## Searching crystals that contain gallium for a target longitudinal speed of sound

Among 13 crystals that contain gallium, one with a longitudinal speed of sound of 7.916 km/s is sought, within 0.200 km/s. The candidates are calculated one by one with PBEsol in the unnamed plane-wave code. The table below gives the known mean atomic mass of every candidate.

```
candidate           mean atomic mass (u)
NbGaCo2 (P4/mmm)                    70.1
SrGa2Pt3 (P6/mmm)                  135.4
Ga2InAsP2 (Cc)                      65.2
Al2Ga3In2BP8 (Pm)                   47.0
Ti3GaN2 (P6_3/mmc)                  40.2
Ga2Ru (Fddd)                        80.2
GaIn2P3 (P3m1)                      65.4
Al2GaInP4 (Pm)                      45.3
GaMo2C (R3m)                        68.4
Al5GaP3N3 (P3m1)                    28.3
GaIn3Te2S4 (Cm)                     79.8
Mg2GaAgSe4 (I-42m)                  67.8
Al2GaInB2Sb6 (C2)                   82.6
```

Candidates are chosen with one trend in mind. In earlier results for crystals that contain gallium, those with a higher mean atomic mass mostly show a lower longitudinal speed of sound.

1. First, Ga2InAsP2 is calculated. It gives 5.173 km/s.
2. The last result is too low. A lower mean atomic mass should help, so Al5GaP3N3 (28.3 u) is calculated. It gives 7.846 km/s.

This crystal meets the target. No further candidates were checked.